# Finding the pressure that gives MoB2 (P6/mmm) a chosen minimum optical phonon frequency

Calculations with PBEsol in VASP 6.6.1 are used to find the pressure at which the minimum optical phonon frequency of MoB2 (P6/mmm) comes to 324 cm⁻¹, within 2 cm⁻¹. Runs are possible at 0, 4, 8, 12 and 16 GPa, and not at any setting in between.

At 0 GPa, the first run yields 296 cm⁻¹.

The search began at the edge of the available settings, where the result came out too low. This leaves one direction open, and the run with 8 GPa gives 314 cm⁻¹.

Drawing a straight line through the two latest points puts the target at roughly 12.4 GPa. At 12 GPa, the nearest available setting, the result is 323 cm⁻¹.

The result lies within the tolerance, and the search stops here.